The question is at which share of P replaced by Ge the lattice parameter a of GaP (zinc blende) reaches 5.5802 Å, within 0.0040 Å. Calculations with PET-OMat-S in UPET answer it. Runs are possible only at the following settings: 0, 6.25, 12.5 and 25 %.

Run 1: 12.5 %. Result: 5.5451 Å. This value is too low. One run does not show which way to go. A second run is therefore made at 25 %. It gives 5.5799 Å. The tolerance is met. The search concludes with two runs in total.